The question is which biaxial strain in the (010) plane gives Mg2ZnO3 (Immm) a minimum direct gap of 5.02 eV, to within 0.02 eV, and it is answered by HSE06@PBE calculations in GPAW 26.7.0. The crystal structures had been relaxed beforehand with a different method, PBE. Calculations are available only at -2, -1, 0, +1 and +2 %, so the answer has to be chosen from among these settings.

Starting at 0 %, the result is 4.94 eV. The value is below the target, but one run alone does not show the direction, so we try +1 % next and obtain 4.80 eV.

A straight line through the last two runs reaches the target at about −0.6 %. The nearest available setting is −1 %, which gives 5.02 eV. This meets the target of 5.02 eV within the tolerance, which ends the search.